We search 10 germanium vacancies for a defect formation energy of 1.20 eV within 0.07 eV, running SevenNet-0 in SevenNet for one candidate after another.

Previous calculations provide the maximum shift of a host atom of every candidate, as listed below.

```
candidate   crystal structure                                                defect  max. shift of a host atom (Å)
SiGe3                    P3m1            Ge vacancy (site 5 of 9), cell of 35 atoms                          2.130
Si2Ge3Sn                I-4m2           Ge vacancy (next to 4 Si), cell of 53 atoms                          0.394
Si3Ge3SnC                 R3m                          Ge vacancy, cell of 31 atoms                          0.862
SiGeSn2                   R3m                          Ge vacancy, cell of 27 atoms                          2.257
SiGe7Sn2                   Cm            Ge vacancy (site 7 of 7), cell of 29 atoms                          0.361
Ti2Pt2SiGe                R3m                          Ge vacancy, cell of 23 atoms                          0.057
Si3Ge3N8                   R3                          Ge vacancy, cell of 27 atoms                          0.144
Si2GeSn3                 P3m1                          Ge vacancy, cell of 23 atoms                          0.372
SiGe2Sn                   R3m  Ge vacancy (next to 1 Si and 3 Sn), cell of 27 atoms                          0.462
Mg4SiGe                P4/mmm                          Ge vacancy, cell of 23 atoms                          0.042
```

Among germanium vacancies, a larger maximum shift of a host atom has mostly gone with a lower defect formation energy in earlier results. The search uses this to pick candidates.

Starting with the Ge vacancy in Mg4SiGe, we obtain a defect formation energy of 1.99 eV. The result is above the target. We move to a larger maximum shift of a host atom and try the Ge vacancy in SiGe7Sn2 (0.361 Å), which gives 1.44 eV. The last two results, on a straight line, reach the target at a maximum shift of a host atom of about 0.500 Å. We take the Ge vacancy in SiGe2Sn (0.462 Å), the nearest remaining, and get 0.53 eV. Too low. The next candidate, the Ge vacancy in Si2GeSn3, has a smaller maximum shift of a host atom of 0.372 Å and gives 0.87 eV. The search was aimed at 1.20 eV and is now closed without a result. Going by the results and the rule used to pick candidates, the maximum shift of a host atom should lie between 0.361 Å and 0.372 Å. No untried candidate sits in that interval. The best approach came from the Ge vacancy in SiGe7Sn2, with 1.44 eV.